Here we search for the pressure that brings the lattice parameter a of YTaO4 (P-4m2) to 3.550 Å within 0.001 Å, using r2SCAN in VASP. We can only run the calculation at the following settings: 0, 2, 4 and 6 GPa.

At 0 GPa, the starting point, the result is 3.568 Å. The value so far is too high. Since pressure usually shortens the lattice parameters, the next run uses 2 GPa, which gives 3.559 Å. A linear estimate from the last two runs puts the target near 4.0 GPa. We run at 4 GPa, the closest available setting, and get 3.551 Å. Since this lies within the tolerance, we stop here.